### Adjusting biaxial strain in the (100) plane to obtain a given mean nearest-neighbour distance for In2O3 (C2/m)

I want to find the biaxial strain in the (100) plane at which In2O3 (C2/m) has a mean nearest-neighbour distance of 2.0777 Å, within 0.0010 Å. For this, I run r2SCAN calculations in VASP. The protocol allows runs at -2, -1, 0, +1 and +2 % and at no other settings.

My first calculation is at 0 %, with a result of 2.0903 Å. So far the value is too high. It is known that stretching a crystal usually moves its atoms apart. I therefore choose -2 % as the next setting and obtain 2.0782 Å. With this the target is met, and I close the search after two runs.